How the density of ZrGeO4 (I4_1/a) depends on biaxial strain in the (100) plane: status of the search

For ZrGeO4 (I4_1/a), I want to know at which biaxial strain in the (100) plane the density equals 6.001 g/cm³ to within 0.010 g/cm³. I run the unnamed code with PBEsol at a series of settings to find out. I can only run calculations at the following settings: -1.6, -0.8, 0, +0.8 and +1.6 %.

I started at −0.8 %, which gives 6.122 g/cm³.

The value so far was too high. Since stretching a crystal usually lowers its density, I moved to +0.8 %, on the side this points to, and obtained 6.006 g/cm³.

Since this is within the tolerance, no further runs were needed.